For WS3 (P-42_1m), the pressure is sought at which the volume per atom equals 28.204 Å³ within a tolerance of 0.200 Å³. The calculations are done with PBE+D3(BJ) in GPAW. Only the settings 0, 0.5, 1 and 2 GPa are available for the runs.

Starting at 0 GPa, the calculation gives 29.944 Å³. The result so far is too high, and since pressure lowers the volume per atom, the setting 1 GPa is the appropriate next step. It gives 27.672 Å³. As the target lies between the results at 0 GPa and 1 GPa, a setting between them, 0.5 GPa, is tried next. It gives 28.655 Å³. Neither 0.5 GPa nor 1 GPa gives a result within the tolerance, although the target of 28.204 Å³ lies between them and they are neighbours among the available settings. The nearer one is 0.5 GPa, with 28.655 Å³. By linear interpolation, the target would be reached at about 0.73 GPa.